The aim here is to find the pressure at which the mean nearest-neighbour distance of GaAlP2 (P3m1) reaches 2.342 Å, within 0.003 Å. Calculations with PBEsol in VASP 6.6.1 provide the answer. Runs are available at 0, 2, 4, 6 and 8 GPa and at no other settings.

At 4 GPa, the opening run comes out at 2.326 Å. It is known that pressure usually brings the atoms closer together. Since the value found so far is too low, the search shifts accordingly to 0 GPa, where the result is 2.359 Å. A straight line through the last two runs reaches the target at about 2.1 GPa. The nearest available setting is 2 GPa, which gives 2.342 Å. The result of 2.342 Å at 2 GPa lies within the tolerance, so the search stops here.